## Identification of a crystal with a target ionisation energy among films that contain lanthanum

Calculations with PBEsol in VASP are used to search 11 films that contain lanthanum for one with an ionisation energy of 5.29 eV, within 0.10 eV. Only one candidate is calculated at a time.

The following values of the band gap are available from earlier calculations.

```
candidate       crystal structure   film  band gap (eV)
LaNiBi(110)          half-Heusler  9.4 Å           0.37
La2YCu3O6(110)               C2/m  3.6 Å           1.82
CaLaAlO4(100)                I4mm  7.4 Å           3.16
La2FeS2O2(010)               C2/m  3.9 Å           0.26
LaNbO4(101)                I4_1/a  9.7 Å           3.99
LaVO4(110)               I4_1/amd  7.9 Å           2.91
La2BiN(100)                P4/nmm  4.8 Å           0.63
LaY3O6(010)                    Cm  5.5 Å           2.51
LaZnPO(101)                P4/nmm  7.3 Å           1.08
LaYSc2O6(010)                  Cm  5.2 Å           2.85
LaLuCO(11-20)                 R3m  3.6 Å           0.40
```

For films that contain lanthanum, earlier results indicate that the ionisation energy is mostly higher where the band gap is larger. This trend is used in choosing the next candidate.

La2FeS2O2(010) is calculated first. The result is 3.10 eV.

Since the result falls short of the target, the next candidate should have a larger band gap. LaY3O6(010) is chosen (2.51 eV), and 3.94 eV is obtained.

As the result is too low, LaNbO4(101) is taken next, its band gap of 3.99 eV being larger. The calculation gives 5.35 eV.

This result is within the tolerance of the target, so the search among the crystals is complete.